## Setting the strain along [001] under uniaxial stress for a given volume per atom of Sn2SeS (Pmn2_1)

For Sn2SeS (Pmn2_1), the strain along [001] under uniaxial stress is to be found at which the volume per atom comes to 26.090 Å³, with a tolerance of 0.010 Å³. The runs are done with rev-vdW-DF2 in VASP. The runs are restricted to -1, -0.5, 0, +0.5 and +1 %.

A first run at -0.5 % gives 25.982 Å³.

Because stretching a crystal usually gives it more volume, a value that is too low indicates on which side the next setting should lie. The setting +0.5 % was taken and yielded 26.085 Å³. The target of 26.090 Å³ is reached within the tolerance. No further settings were tried.